### Setting the density of SrAl4 (I4/mmm) by biaxial strain in the (110) plane

The aim is the biaxial strain in the (110) plane at which the density of SrAl4 (I4/mmm) comes to 2.883 g/cm³, within 0.010 g/cm³. The runs use PBEsol in VASP. The accessible settings are limited to -1.5, 0, +1.5 and +3 %.

The search starts at 0 %, which gives 2.979 g/cm³. The value so far is too high. Since stretching a crystal usually lowers its density, the next run uses +1.5 %, which gives 2.917 g/cm³. By a linear estimate the target lies at about +2.3 %. The run at +3 %, the nearest setting, gives 2.857 g/cm³. The search ends without a match. The neighbouring settings +1.5 % and +3 % give results on either side of 2.883 g/cm³, both outside the tolerance. +3 % comes closest, with 2.857 g/cm³. Linear interpolation puts the target at about +2.4 %.

The complete list of runs, in the sequence they were carried out, is given here.

| strain (%) | density (g/cm³) |
|---|---|
| 0 | 2.979 |
| 1.5 | 2.917 |
| 3 | 2.857 |